In this exercise we ask at which pressure the mean nearest-neighbour distance of PtSiSnC (P3m1) reaches 2.101 Å, within 0.003 Å. We answer the question with PBE calculations in the unnamed plane-wave code. For this task, the runs have been set up at 0, 3, 6, 9 and 12 GPa and at no other settings.

A first run at 0 GPa gives a value of 2.157 Å. Since the value is too high and pressure usually brings the atoms closer together, there is no need to test settings on the other side. The next run, at 6 GPa, produces 2.127 Å. Fitting a straight line through the last two runs, we expect the target at about 11.2 GPa, so the next run is at 12 GPa, the nearest possible setting. It gives 2.102 Å. That is close enough to the target of 2.101 Å, and the search stops after three runs.